# Choosing the biaxial strain in the (0001) plane for Mg3Sb2 (P-3m1) to reach a set strain normal to the plane

The target is a strain normal to the plane of 2.3 % for Mg3Sb2 (P-3m1), to within 0.2 %. Runs with SevenNet-l3i5+D3(BJ) in SevenNet 0.13.0 at different values of the biaxial strain in the (0001) plane are used to locate it. The available settings for this search are -3, -1.5, +1.5 and +3 %, so the answer has to be taken from these alone.

At +3 %, the starting point, the result is -2.4 %. With the value too low, the choice of the next setting follows from the fact that a crystal that is stretched in a plane usually gets thinner across it. Accordingly, +1.5 % is tried next, and it yields -1.2 %. From a straight line through the latest two values, the target falls at roughly -2.9 %. Running the nearest setting, -3 %, gives 2.4 %. The result is close enough to the target of 2.3 %, and the search stops after three runs.

The table below lists all runs described above, in the order in which they were made.

```
strain (%)  normal strain (%)
3                        -2.4
1.5                      -1.2
-3                        2.4
```